**Finding the strain along [11-20] under uniaxial stress at which Se (P3_221) reaches a target density**

Target: a density of 5.387 g/cm³ (tolerance 0.005 g/cm³) for Se (P3_221), to be reached by adjusting the strain along [11-20] under uniaxial stress. Method PBE+D3(BJ), code Quantum ESPRESSO. The choice of setting is restricted to -1.6, -0.8, 0, +0.8 and +1.6 %.

Run 1, at 0 %: 5.411 g/cm³.
The current value is too high. Since stretching a crystal usually lowers its density, the next run uses +1.6 %, which gives 5.365 g/cm³.
The last two results, joined by a straight line, reach the target at about +0.83 %. At +0.8 %, the nearest available setting, the result is 5.388 g/cm³.
This matches the target within tolerance. Three runs in total.